Which of 10 crystals that contain cadmium has a formation energy of -1.8020 eV/atom, within 0.0800 eV/atom? The formation energy is calculated with r2SCAN in VASP, one candidate at a time.

Earlier calculations give the mean nearest-neighbour distance of each candidate:

| candidate | mean nearest-neighbour distance (Å) |
|---|---|
| CdAg2Pb (F-43m) | 3.04 |
| CdCS3 (R-3c) | 1.90 |
| Cd7Sn (P4/mmm) | 3.12 |
| CdPb3S4 (Pm-3m) | 2.93 |
| KNbCdWO6 (F-43m) | 2.13 |
| HfIn2CdO6 (P-6m2) | 2.07 |
| Cd3HgTe2S2 (P3m1) | 2.63 |
| Cs2CdPbBr3Cl3 (Pmmm) | 2.96 |
| CaCdH2Cl2O2 (P3m1) | 1.73 |
| ZnCd2TeSe2 (P-3m1) | 2.81 |

Earlier results for crystals that contain cadmium show that those with a larger mean nearest-neighbour distance mostly have a higher formation energy. This guides the choice. First comes CdAg2Pb, which gives 0.1399 eV/atom. This is more than the target, which points toward a smaller mean nearest-neighbour distance. CdCS3, with 1.90 Å, gives -0.0890 eV/atom. The value is too high, so CaCdH2Cl2O2 is tried next for its smaller mean nearest-neighbour distance of 1.73 Å. It gives -1.8086 eV/atom. Being close enough to -1.8020 eV/atom, this crystal ends the search.